Locating a target minimum optical phonon frequency among crystals of four elements

Here the task is to find, among 12 crystals of four elements, a crystal with a minimum optical phonon frequency of 70.3 cm⁻¹, within 3.0 cm⁻¹. The minimum optical phonon frequency is calculated in UPET with PET-OMat-S, candidate by candidate.

Earlier calculations give the bulk modulus of each candidate, as listed below.

```
candidate   structure  bulk modulus (GPa)
AlGa2BAs4         R3m                  69
NbCr2WN2         P4mm                 302
Zr2Ti2VN5         R3m                 249
Ti2V2PdSi3         Pm                 152
Al2In3BN6        P31m                 160
InBSbP            R3m                  68
LaFe2BiO6          R3                 120
Al6CuRuMo        I4mm                 104
CdPbAsP            Cc                  45
AlNi4CuSe8      F-43m                  80
ZrNb2IrSi4         Pm                 171
Ta3NbC2N2        P3m1                 222
```

Among crystals of four elements, a higher bulk modulus has mostly gone together with a higher minimum optical phonon frequency in earlier results, and the choice of candidates follows this trend. Al2In3BN6 is taken first, with a result of 139.7 cm⁻¹. Too high a result calls for a lower bulk modulus. The choice falls on CdPbAsP, whose bulk modulus is 45 GPa, and it gives 41.1 cm⁻¹. A straight line through the last two results suggests a bulk modulus near 79 GPa. AlNi4CuSe8, at 80 GPa, is the nearest remaining candidate and yields 89.5 cm⁻¹. The last two results, joined by a straight line, point to a bulk modulus of about 66 GPa. The next candidate is InBSbP, whose bulk modulus of 68 GPa comes closest, and it gives 71.7 cm⁻¹. The result agrees with 70.3 cm⁻¹ within the tolerance, which identifies this crystal as the one sought.